This search goes through 9 crystals that contain barium to find one with a maximum zone-centre phonon frequency without LO shift of 725.8 cm⁻¹, within 30.0 cm⁻¹. The maximum zone-centre phonon frequency without LO shift is calculated with SevenNet-0 in SevenNet 0.13.0, one candidate at a time. The following table shows the mean atomic mass of each candidate, known in advance.

```
candidate   structure  mean atomic mass (u)
BaLiBi          P-62m                117.75
BaZrRuPbO6       P4mm                 63.28
Ba2LiGaO4      P4/mmm                 51.91
Ba2CaSn3O9      P-3m1                 54.32
Ba2SiN2Cl2       C2/m                 57.38
Ba2LaPO6        Fm-3m                 54.05
Cs2BaV4O12     P4/mmm                 42.05
BaCaZrTiO6       P4mm                 41.25
BaZrTe3      P6_3/mmc                122.27
```

Among crystals that contain barium, those with a higher mean atomic mass have mostly shown a lower maximum zone-centre phonon frequency without LO shift in earlier results. That rule guides the choice here.

The first candidate is BaZrRuPbO6, and its maximum zone-centre phonon frequency without LO shift comes out as 640.4 cm⁻¹.

This is too low, so a crystal with a lower mean atomic mass is taken next: Ba2CaSn3O9, with 54.32 u. It gives 739.2 cm⁻¹.

This is the crystal we were looking for, so the search is finished.